16 crystals that contain lithium. Looking for a mean nearest-neighbour distance of 1.812 Å (within 0.040 Å). One calculation per candidate, PET-OMat-S in UPET 0.3.1. Mean atomic mass is already known for every candidate. Listed below.

```
candidate	structure	mean atomic mass (u)
Li2HfVO4	P4/mmm	38.4
Li2VCo3O8	R3m	26.4
LiMg2	P-62m	18.5
Li2AgGe	Heusler	48.6
LiZnSb	P6_3mc	64.7
LiYAlSi2	Imm2	35.8
NaLiC2	Imm2	13.5
LiZn3Ag4	Im-3m	79.3
CaLiAlAs2	Pmmm	44.8
LiFe6Si2Ge2	R3m	49.4
Li4MgGeO4	C2/m	18.9
LiCdN	half-Heusler	44.5
LiPt7	Fm-3m	171.6
LiHg	CsCl type	103.8
Li7SbO6	R3	19.0
CsLiCdF4	P4/mmm	46.9
```

We pick using a trend seen before in crystals that contain lithium. Those with a higher mean atomic mass mostly have a larger mean nearest-neighbour distance. The trend is not assumed beyond crystals that contain lithium.

First calculation, Li2AgGe: 2.710 Å. Too high. Next comes NaLiC2, whose mean atomic mass is lower at 13.5 u. Its result is 1.822 Å. This is the crystal we were looking for. The search ends.